### Dependence of the mean nearest-neighbour distance of Zr3Te5S (P3m1) on the biaxial strain in the (0001) plane

The aim is to find the biaxial strain in the (0001) plane at which the mean nearest-neighbour distance of Zr3Te5S (P3m1) reaches 2.797 Å, within 0.001 Å. Calculations with PBE+D3(BJ) in the unnamed code are used to answer this. Calculations are available only at the settings -3, -2, -1 and 0 %.

Starting at 0 %, the calculation produces 2.814 Å.

The value so far is too high. Since stretching a crystal usually moves its atoms apart, the next run used −2 %, which gave 2.803 Å.

A straight line through the last two runs reaches the target at about −3.1 %. The nearest available setting is −3 %, which gives 2.797 Å.

The result falls within the tolerance, which ends the search after three runs.